## Finding the thickness of a film with (101) faces at which MoGe2 (I4/mmm) has the desired mean nearest-neighbour distance

This search concerns MoGe2 (I4/mmm): which thickness of a film with (101) faces brings its mean nearest-neighbour distance to 2.667 Å, within 0.001 Å? Each run is a calculation with PET-OMat-S in UPET 0.3.1. The available settings are limited to 6.2, 9.3, 12.4 and 15.5 Å, and no runs can be made at other values.

The initial run at 15.5 Å gives a value of 2.670 Å. Since the first run was made at an extreme setting and returned a value that was too high, the search can continue in one direction only. The next run used 12.4 Å and gave 2.667 Å. The target is 2.667 Å, and this result falls within the tolerance. The search ends after two runs.